Among 13 crystals that contain silicon, the one with a band gap of 1.250 eV, within 0.200 eV, is sought. The band gap is calculated with PBE0@PBE in GPAW for one candidate at a time. Prior to these calculations, all structures were relaxed with PBE. Before the search, the mean atomic mass of each candidate is already available, as shown in the following table.

\begin{tabular}{lrr}
\hline
candidate & structure & mean atomic mass (u) \\
\hline
Si5GeN8 & I-4 & 23.2 \\
SiGe2PbSe5 & Cm & 86.2 \\
ZrHfSi2Ge2N8 & Pm & 41.7 \\
YTaSi2O8 & I-4m2 & 37.8 \\
HfSi4GeN8 & I-4 & 34.0 \\
K2SiF6 & Fm-3m & 24.5 \\
HfSi5Ge6 & Cm & 62.9 \\
Si2GeSnO8 & Pmmm & 31.3 \\
Si7Ge & Pm & 33.7 \\
MgZnSiSnO6 & R3 & 33.2 \\
Hf5SiN8 & I-4 & 73.8 \\
Si3N4 & P6\_3/m & 20.0 \\
SiGeSn2O8 & Pm & 38.8 \\
\hline
\end{tabular}

Among crystals that contain silicon, earlier results show that the band gap is mostly smaller where the mean atomic mass is higher. The candidates are chosen with this in mind. A first calculation is made for Si5GeN8, yielding 5.793 eV. A higher mean atomic mass is sought in the next candidate because the last result lies above the target. This leads to HfSi5Ge6, with 62.9 u, which gives 1.259 eV. With this result inside the tolerance, the crystal is identified as the one sought, after two runs.